**Finding a crystal with a set band gap among crystals that contain scandium**

I search 10 crystals that contain scandium for a band gap of 2.313 eV ± 0.090 eV, calculating one candidate after another with r2SCAN in the unnamed code. Structures had been relaxed with PBE prior to these runs. Below, I list the known mean atomic mass of every candidate.

```
candidate	mean atomic mass (u)
ScAl2Ga2InN6 (Cm)	36.4
Sc3GaInN5 (Cm)	38.9
LuScAl2O6 (P-3m1)	37.0
NaY2ScS4 (C2/m)	46.7
ScAlIn2N4 (Cm)	44.7
YScGa2N4 (Cm)	41.2
Sc2Nb2AgAu (Cm)	96.8
ScInO3 (P-3m1)	41.6
ScTlTeSe (R3m)	114.0
La2ScTiO6 (I4/m)	46.7
```

Earlier results for crystals that contain scandium show that those with a higher mean atomic mass mostly have a smaller band gap. I use this to guide the choice.

My first run is for NaY2ScS4. The band gap is 0.000 eV. That is too low, so I turn to a crystal with a lower mean atomic mass: ScAl2Ga2InN6, at 36.4 u. It gives 2.278 eV. This crystal meets the target, which ends the search after two runs.